Selecting from crystals of two elements a crystal with a wanted mean nearest-neighbour distance

Among 9 crystals of two elements, we seek a mean nearest-neighbour distance of 2.3552 Å, within 0.0300 Å. Each trial is one SCAN calculation in GPAW. Each candidate's mean atomic mass is available from the start:

<table>
<tr><th>candidate</th><th>structure</th><th>mean atomic mass (u)</th></tr>
<tr><td>SiGe</td><td>Pmma</td><td>50</td></tr>
<tr><td>GeC</td><td>P6_3mc</td><td>42</td></tr>
<tr><td>KW3</td><td>Fm-3m</td><td>148</td></tr>
<tr><td>NiHg</td><td>CsCl type</td><td>130</td></tr>
<tr><td>MgO</td><td>rock salt</td><td>20</td></tr>
<tr><td>TiC</td><td>rock salt</td><td>30</td></tr>
<tr><td>CeO2</td><td>fluorite</td><td>57</td></tr>
<tr><td>Si3Sn</td><td>P3m1</td><td>51</td></tr>
<tr><td>LuAu</td><td>CsCl type</td><td>186</td></tr>
</table>

For crystals of two elements, earlier results show that those with a higher mean atomic mass mostly have a larger mean nearest-neighbour distance, so the choice follows mean atomic mass.

First, MgO. Its mean nearest-neighbour distance comes out as 2.1015 Å. The result is below the target, so we move to a higher mean atomic mass and take CeO2, at 57 u. Result: 2.3529 Å. Its value matches 2.3552 Å within the tolerance, so this is the crystal looked for.